We determine the shear strain ε_xz at which SiC (P6_3mc) attains an energy above the undeformed crystal of 5.5 meV/atom to within 0.4 meV/atom, using LDA in the unnamed plane-wave code. No setting other than +0.4, +0.8, +1.2, +1.6 and +2 % can be sampled.

The search begins at +2 %, with a result of 8.2 meV/atom. The value obtained so far is too high. It is known that the energy rises as the crystal is deformed further, so the search moves to +1.6 % and obtains 5.3 meV/atom. No further adjustment is required, as this result meets the tolerance.